Which of these 17 crystals of 5 elements has a band gap of 7.12 eV, within 0.20 eV? I answered this with r2SCAN calculations in the unnamed plane-wave code, one candidate after another.

From earlier calculations I already have the mean nearest-neighbour distance for every candidate, listed below.

```
candidate              mean nearest-neighbour distance (Å)
CsNaPdI2Br4 (I-4m2)                                   2.84
BaAlBO3F2 (P-62c)                                     1.73
Sr4Zr2HfTiO12 (P4/m)                                  2.14
Sr2ZnCu2S2O2 (I4/mmm)                                 2.31
HfTiGaCuO6 (R3)                                       1.94
ZnBe2CdTe2Se2 (Cm)                                    2.39
AlGa2Cd3Bi3Te3 (Cc)                                   2.74
GaInAg2TeSe3 (P1)                                     2.53
ZnCuAgGeS4 (I-4)                                      2.30
YNbSiGeSe8 (I-4m2)                                    2.40
AlAgSiTeSe3 (P1)                                      2.40
LuSc3Al2Ga2O12 (R3)                                   1.94
Ga2InB3P3N3 (P31m)                                    1.79
MnCuAgSiTe4 (I-4)                                     2.61
Cs2LiGaH4F2 (C2/m)                                    2.05
Al3Ga2InSb4P2 (C2)                                    2.55
SrCaTiSnO6 (Pmm2)                                     2.05
```

I rely on a trend seen in earlier results for crystals of 5 elements: those with a larger mean nearest-neighbour distance mostly have a smaller band gap.

I start with Ga2InB3P3N3, which gives 0.53 eV. Too low, so I move to a smaller mean nearest-neighbour distance and pick BaAlBO3F2 (1.73 Å). The result is 7.21 eV. This is the crystal I was looking for.